Which biaxial strain in the (001) plane puts the density of NiSi (Pnma) at 6.24 g/cm³, within 0.01 g/cm³? Calculations with LDA in CP2K 2026.2 settle it. Runs are only available at -0.8, 0, +0.8 and +1.6 %.

First run at 0 %, result 6.29 g/cm³. Since stretching a crystal usually lowers its density and the value so far is too high, +0.8 % is the next setting to try. It gives 6.24 g/cm³. That is within the tolerance, so the search stops here.